The target was a band gap of 2.91 eV for SrSb2O6 (P-31m), within 0.05 eV, reached by varying the biaxial strain in the (0001) plane. The calculations used PBE in VASP 6.6.1. Runs were possible only at -3.6, -2.4, -1.2 and 0 %.

A first calculation at -2.4 % returned 3.21 eV. Too high, but one point did not fix the direction. A second run at 0 % gave 2.77 eV. A linear estimate from the last two runs put the target near -0.8 %. The run at -1.2 %, the closest setting available, gave 3.00 eV. No setting met the tolerance. The target of 2.91 eV lay between the results for -1.2 % and 0 %, two neighbouring settings, but neither result came within the tolerance. The closest was -1.2 %, at 3.00 eV. A linear interpolation between the two results reached the target at about -0.7 %.